Out of 11 crystals of three elements, the aim was to find one with an electronic permittivity of 3.179, allowing 0.200. Candidates were calculated one after another with PBEsol+D3(BJ) in the unnamed plane-wave code.

The band gap of each candidate was already known from earlier calculations and is listed below.

| candidate | band gap (eV) |
|---|---|
| KNbO3 (P4mm) | 1.586 |
| Mg2TiO4 (spinel) | 4.592 |
| AlCuO2 (P6_3/mmc) | 2.044 |
| Mg2SnO4 (spinel) | 2.100 |
| AlAgO2 (P6_3/mmc) | 1.611 |
| WMoS4 (P-6m2) | 0.572 |
| Mg2ZnO3 (P-3m1) | 3.237 |
| AlAuS2 (P6_3/mmc) | 1.266 |
| AlAgS2 (I-42d) | 1.916 |
| Mg2SiO4 (spinel) | 5.120 |
| AlCuS2 (P6_3/mmc) | 1.177 |

Among crystals of three elements, earlier results showed that the electronic permittivity was mostly lower where the band gap was larger. The search followed this trend.

For the first candidate, AlAuS2, the calculation gave 8.454.

Being too high, the result led to the choice of Mg2TiO4, a crystal with a larger band gap of 4.592 eV, which yielded 3.821.

The linear estimate from the last two runs was a band gap of about 5.053 eV. Among the crystals left, Mg2SiO4, at 5.120 eV, was nearest, and its calculation gave 3.100.

For Mg2SiO4, the calculation gave 3.100, which met the target of 3.179.